# Which biaxial strain in its plane gives SiSnSe3S (single layer) the wanted band gap

The task for SiSnSe3S (single layer) is to find the biaxial strain in its plane that brings its band gap to 0.31 eV, within 0.01 eV, using r2SCAN calculations in VASP 6.6.1. Available settings for the runs: -1.2, 0, +1.2 and +2.4 %, and no others.

Run 1, at 0 %, comes out at 0.27 eV. Below target so far. To find out which way to go, the next run is at −1.2 % and gives 0.24 eV. Fitting a straight line to the last pair of runs points to about +1.6 %. At +1.2 %, the nearest setting on offer, the result is 0.31 eV. This meets the tolerance. Search finished.